To find the pressure at which the band gap of HfPbSO2 (P4/mmm) comes to 1.180 eV (within 0.010 eV), I ran LDA calculations in ABINIT. As for the grid, it covers 0, 3, 6, 9 and 12 GPa and nothing in between, since no other settings could be run.

At 0 GPa, the first calculation comes out at 1.240 eV. With the first run at the end of the range already too high, the search could only move one way. Running 3 GPa gave 1.207 eV. Linearly, the last two runs point to about 5.5 GPa. I used 6 GPa, the nearest setting, and got 1.156 eV. Neither 3 GPa nor 6 GPa gets within tolerance, although 1.180 eV lies between their results and no setting sits between them. Best of the two is 6 GPa with 1.156 eV. Linear interpolation suggests the target corresponds to about 4.6 GPa.